Calculations with PBE in VASP 6.6.1 were used to determine at which strain along [1-100] under uniaxial stress the volume per atom of GaAlN2 (P3m1) came to 11.30 Å³, within 0.01 Å³. Runs could be performed only at -2, -1, 0, +1 and +2 %.

Starting at 0 %, the first result was 11.20 Å³. The value so far was too low. Since stretching a crystal usually gives it more volume, the next run used +1 %, which gave 11.26 Å³. A linear estimate from the last two runs put the target at about +1.7 %, so the next run was made at the nearest available setting, +2 %. It gave 11.32 Å³. Although the target of 11.30 Å³ fell between the results for the neighbouring settings +1 % and +2 %, both missed it by more than the tolerance. The best of them was +2 %, which gave 11.32 Å³. A linear estimate put the target at about +1.7 %.